## Search over the strain along [11-20] under uniaxial stress for a target volume per atom in Ge (P6_3/mmc)

We determine the strain along [11-20] under uniaxial stress at which the volume per atom of Ge (P6_3/mmc) reaches 22.69 Å³ within 0.02 Å³, using PBEsol calculations in VASP. Calculations are available only at the following settings: -2.25, -1.5, -0.75 and 0 %.

The search starts at 0 %, giving 22.79 Å³. The current value is too high. Since stretching a crystal usually gives it more volume, the next run uses -0.75 % and gives 22.68 Å³.

This lies within the tolerance, and the search ends. Interpolating between the calculated points, 22.69 Å³ is reached at about -0.682 %.